Calculations with r2SCAN in VASP determine the share of Ga replaced by Al at which the band gap of GaIn2P3 (Cm) comes to 1.545 eV, within 0.030 eV. Before these calculations, each structure was relaxed with PBEsol. Settings other than 0, 25, 50, 75 and 100 % are not available.

The search begins at 25 %, giving 1.363 eV. This is too low, and one run does not show which way to go, so a second run follows at 75 %. It gives 1.612 eV. By a straight line through the last two results, the target lies at about 62 %. Run at the nearest setting, 50 %: 1.543 eV. This meets the target within the tolerance, and no further runs are needed.